### Choosing the biaxial strain in the (100) plane that gives In2Ni6BiSb (Pmm2) its target density

We seek the biaxial strain in the (100) plane at which In2Ni6BiSb (Pmm2) has a density of 9.44 g/cm³ (tolerance 0.01 g/cm³). The density is calculated with PBEsol, using SIESTA 5.4.2. The runs are restricted to -1, -0.5, 0, +0.5 and +1 %, and no other settings are available.

At 0 % the result is 9.54 g/cm³. So far the result is too high, and stretching a crystal usually lowers its density. This points to +1 %, where we obtain 9.44 g/cm³. That is close enough to the target, so we stop here.